## Tuning the minimum direct gap of ZnO (rock salt) by shear strain between [110] and [001]

The question is at which shear strain between [110] and [001] the minimum direct gap of ZnO (rock salt) reaches 2.763 eV, within 0.010 eV. We answer it with G0W0@PBE calculations in ABINIT. Before these calculations, all structures had been relaxed with PBE. Only the settings 0, +1.5, +3 and +4.5 % can be used here, so any value in between has to be judged from these runs.

Run 1 is at 0 % and yields 2.972 eV. Starting from an extreme setting, the first result was too high. Settings on that side are exhausted by definition, so we move inward to +3 %. The result there is 2.837 eV. Fitting a straight line to the last two runs gives about +4.6 %. The nearest available setting, +4.5 %, yields 2.758 eV. That result is close enough to the target, and the search ends.